# Which of the crystals of three elements reaches the wanted minimum direct gap?

Among 14 crystals of three elements, we look for a minimum direct gap of 6.4 eV within 0.2 eV, running HSE06@PBE calculations in GPAW for one candidate at a time. All structures have already been relaxed with PBEsol, and we use them as they are. Below, we list the mean atomic mass of each candidate, available before the search.

| candidate | structure | mean atomic mass (u) |
|---|---|---|
| KHgO | C2/m | 85 |
| GaAlP2 | Pmc2_1 | 40 |
| YNbO4 | I-4m2 | 41 |
| BaSrO4 | Pmn2_1 | 48 |
| CaCd2As2 | P-3m1 | 83 |
| SrLiP | P-62m | 42 |
| MgNb2O6 | P2_1/c | 34 |
| MoTe3O12 | Im-3m | 42 |
| ZnSiO3 | R3c | 28 |
| YAlO3 | R-3c | 33 |
| KYSe2 | R-3m | 71 |
| Al3SbP2 | Imm2 | 44 |
| ZrSiO4 | Cmc2_1 | 31 |
| Zn2Cd3S5 | Cm | 63 |

Earlier results for crystals of three elements show that those with a higher mean atomic mass mostly have a smaller minimum direct gap, and this guides the choice.

The search begins with GaAlP2. Its minimum direct gap is 2.3 eV. The last value lies below the target, so the next candidate needs a lower mean atomic mass. We choose ZrSiO4 (31 u), which gives 6.5 eV. With this result the crystal matches 6.4 eV, and the search stops after two runs.